Finding the pressure at which WMoO6 (P4mm) reaches a target lattice parameter c

At which pressure the lattice parameter c of WMoO6 (P4mm) comes to 4.054 Å, within 0.010 Å, is settled here by calculations with PBE in Quantum ESPRESSO 7.5. Only the settings 0, 1.5, 3 and 4.5 GPa were available for the runs.

Starting at 0 GPa, the calculation gives 4.082 Å. It is known that pressure usually shortens the lattice parameters. With the present value too high, the next run therefore uses 3 GPa, which yields 3.998 Å. According to a linear estimate from the last two runs, the target lies near 1.0 GPa. The closest available setting, 1.5 GPa, gives 4.031 Å. No setting reaches the target. The neighbouring settings 0 GPa and 1.5 GPa give results on either side of 4.054 Å, but neither lies within the tolerance. The closer of the two is 1.5 GPa, with 4.031 Å. A straight line between the two results reaches the target at about 0.8 GPa.